Finding the thickness of a film with (111) faces that gives Ag2O (Pn-3m) a chosen band gap

For Ag2O (Pn-3m), which thickness of a film with (111) faces gives a band gap of 0.74 eV, within 0.02 eV? We answer this with calculations in the unnamed code, using PBEsol. Only the settings 5.4, 8.1, 10.9 and 13.6 Å are available for calculation.

The first run, at 13.6 Å, gives 0.29 eV. With the first run already at an end of the range and its value too low, there was just one direction left to go. Moving that way to 8.1 Å gave 0.57 eV. The direction was right, but the step fell short, so we continue to 5.4 Å. The result is 0.73 eV. This meets the target. The setting sought is 5.4 Å, where the value is 0.73 eV, and three runs were needed to find it.